Target: a minimum direct gap of 4.533 eV (tolerance 0.007 eV) for SiGe3O8 (C2/m), adjusted through the strain along [001] under uniaxial stress. Method: GLLB-SC, GPAW. Atomic positions and cell parameters were taken from earlier relaxations with r2SCAN. Calculations are available only at -2.4, -1.6, -0.8 and 0 %.

Starting at 0 %, the calculation gives 4.457 eV. An end setting was used first and its value is too low. Only one side is left to search, and −1.6 % comes next, with 4.533 eV. With this result inside the tolerance, the search is complete. It required two runs.